This work finds, by HSEsol calculations with VASP 6.6.1, the biaxial strain in the (0001) plane for which the minimum direct gap of Mg2TeS (P3m1) equals 2.430 eV to within 0.020 eV. Prior to these calculations, the geometries were relaxed using PBEsol. The accessible settings are limited to -2, -1, 0, +1 and +2 %.

The first run, at -1 %, gives 2.270 eV. Below target after one run, the search continues at 0 %, with a result of 2.352 eV. Following a straight line through the latest pair of runs points to roughly +1.0 %. The calculation at +1 % returns 2.427 eV. Since this matches the target of 2.430 eV within the tolerance, no further runs are needed.